The question is which of 10 silicon vacancies in crystals that contain tin reaches a defect formation energy of 3.4 eV, within 0.2 eV. Candidates are calculated one after another using r2SCAN in the unnamed code. Earlier calculations give the outward shift of the neighbours of every candidate:

\begin{tabular}{lrrr}
\hline
candidate & crystal structure & defect & mean outward shift of neighbours (Å) \\
\hline
SiGeSn2 & P3m1 & Si vacancy (next to 1 Ge and 3 Sn), cell of 31 atoms & -0.29 \\
Si5GeSn2 & Cm & Si vacancy (site 3 of 3), cell of 31 atoms & -0.22 \\
Si4GeSn3 & P2 & Si vacancy (site 2 of 3), cell of 31 atoms & -0.28 \\
Si4Ge3Sn & P3m1 & Si vacancy (next to 1 Ge and 3 Sn), cell of 31 atoms & -0.24 \\
Si2Ge3Sn & P3m1 & Si vacancy (site 2 of 2), cell of 23 atoms & -0.06 \\
SiGeSn & P3m1 & Si vacancy (next to 3 Si and 1 Sn), cell of 23 atoms & -0.48 \\
CdSiSnO5 & C2/c & Si vacancy, cell of 47 atoms & -0.05 \\
Si2SnC3 & Cm & Si vacancy (site 1 of 4), cell of 23 atoms & 0.43 \\
SiGe5Sn2 & R3m & Si vacancy, cell of 31 atoms & -0.47 \\
Si11Sn & R3 & Si vacancy (site 2 of 7), cell of 23 atoms & -0.19 \\
\hline
\end{tabular}

Guide for the choice: in earlier results for silicon vacancies in crystals that contain tin, outward shift of the neighbours and defect formation energy mostly rise together, a larger outward shift of the neighbours with a higher defect formation energy. First candidate: the Si vacancy in SiGeSn, with a defect formation energy of 1.8 eV. Since the value is too low, the Si vacancy in SiGeSn2 is tried next for its larger outward shift of the neighbours of -0.29 Å. It gives 1.4 eV. The Si vacancy in SiGeSn2 breaks the rule of thumb: its result lies further from the target. The outward shift of the neighbours does not settle everything, and the search continues. To raise the result, the next crystal has a larger outward shift of the neighbours: the Si vacancy in Si11Sn, at -0.19 Å. Its calculation gives 3.5 eV. Close enough to 3.4 eV, so this crystal is the one looked for.